At what pressure does the volume per atom of InTe (rock salt) reach 28.4 Å³, within 0.1 Å³? We answer this with PBEsol calculations in SIESTA 5.4.2. Runs are limited to 0, 1.5, 3 and 6 GPa, and no intermediate settings are available.

At 0 GPa, the starting point, the result is 29.6 Å³. So far the value is too high. It is known that pressure lowers the volume per atom. The search therefore moves to 1.5 GPa, which gives 28.8 Å³. The change was in the right direction but too small, so we move further to 3 GPa and obtain 28.1 Å³. Between the neighbouring settings 1.5 GPa and 3 GPa the result passes the target of 28.4 Å³, but neither of them falls within the tolerance. Of the two, 3 GPa comes closest, with 28.1 Å³. Interpolating linearly, the target would be reached at about 2.4 GPa.